# Choosing the biaxial strain in the (0001) plane for SrGaGeH (P3m1) to reach a set volume per atom

The question here is at which biaxial strain in the (0001) plane the volume per atom of SrGaGeH (P3m1) reaches 18.644 Å³, within 0.020 Å³. We answer it with PBEsol calculations in Quantum ESPRESSO 7.5. We were able to run the calculations at 0, +0.5, +1 and +1.5 %, and at no other settings.

Starting at 0 %, we obtain 18.527 Å³.
With the value too low, the choice of the next setting follows from the fact that stretching a crystal usually gives it more volume. Accordingly, +0.5 % is tried next, and it yields 18.650 Å³.
The search is therefore complete after two runs.
Between the runs, the interpolated setting for exactly 18.644 Å³ is about +0.476 %.